### Finding a crystal with the wanted ionisation energy among films with (100) faces

Among 8 films with (100) faces, we look for one with an ionisation energy of 5.507 eV, to within 0.200 eV. Each candidate is calculated in turn, with r2SCAN in GPAW 26.7.0. For the structures, we relied on a prior relaxation with PBEsol. From earlier calculations we already know the band gap of each candidate:

```
candidate      crystal structure    film  band gap (eV)
Si2GeC(100)               Pmn2_1   6.7 Å          0.482
AlGa2P3(100)               I-4m2   3.9 Å          2.336
GeO2(100)                 rutile  11.1 Å          2.668
MgAs2O6(100)            P4_2/mnm   8.9 Å          2.294
KCu3S2(100)                 C2/m  13.2 Å          0.427
Ga2O3(100)                  C2/m  17.9 Å          2.913
Pb2SeS(100)               Pmn2_1   8.6 Å          1.267
GaIn2As3(100)              I-4m2   6.3 Å          0.483
```

Earlier results for films with (100) faces show that those with a larger band gap mostly have a higher ionisation energy. We use this to guide the choice.

The first candidate is KCu3S2(100), and its ionisation energy comes out as 3.389 eV.

Since the result is below the target, we pick Pb2SeS(100), with a larger band gap of 1.267 eV. Result: 4.671 eV.

Below the target, so we choose MgAs2O6(100), whose band gap of 2.294 eV is larger, and obtain 8.686 eV.

Let's close this search. Our rule and the runs so far tell us the right crystal should sit between 1.267 eV and 2.294 eV in band gap. There is no remaining candidate in that interval. Of everything we computed, Pb2SeS(100) came closest, with 4.671 eV.